Here the question is which of 10 crystals with the zinc-blende structure reaches a density of 3.70 g/cm³, within 0.10 g/cm³. The candidates are calculated with HSE06 in the unnamed code, one at a time. The mean atomic mass is already known for every candidate and is listed in the table below.

```
candidate	mean atomic mass (u)
BAs	43
PbTe	167
BN	12
CaO	28
NiO	37
AlAs	51
SnS	75
MgS	28
CdTe	120
BP	21
```

Since earlier results for crystals with the zinc-blende structure show that a higher mean atomic mass mostly goes with a higher density, we can use the mean atomic mass to guide the choice.

The search starts with MgS, which gives 2.06 g/cm³.

That is too low, so the next candidate should have a higher mean atomic mass: SnS, at 75 u. It gives 3.68 g/cm³.

With this result the search ends: this crystal is the one that was looked for.